The mean nearest-neighbour distance of Mg3ZnO4 (C2/m) should reach 2.0885 Å within 0.0030 Å. The shear strain between [100] and [010] is varied to find the point. Method: PBEsol, program: VASP. Calculations can be done for 0, +2.25, +4.5 and +6.75 % and for no other settings.

The search starts at +6.75 %, which gives 2.0475 Å.

An extreme setting was used for the first run. The value it gave was too low. The search can only move one way from there. +2.25 % came next. It gave 2.0886 Å. This is close enough. The search is complete after two runs.